For GdInN2 (R-3m), the density depends on the biaxial strain in the (0001) plane. The search seeks a density of 8.629 g/cm³, within 0.020 g/cm³. The calculations use UPET with PET-OMat-S. Runs can be made at 0, +1, +2 and +3 % only.

The first run, at 0 %, gives 8.738 g/cm³. The last result was too high. In general, stretching a crystal usually lowers its density. This led to +2 % as the next setting, with a result of 8.501 g/cm³. A straight line through the last two runs reaches the target at about +0.9 %. The nearest available setting is +1 %. It gives 8.618 g/cm³. The value is within the tolerance of the target, so the search stopped.

All runs are given in the following table. They appear in the order in which they were made.

\begin{tabular}{lr}
\hline
strain (\%) & density (g/cm³) \\
\hline
0 & 8.738 \\
2 & 8.501 \\
1 & 8.618 \\
\hline
\end{tabular}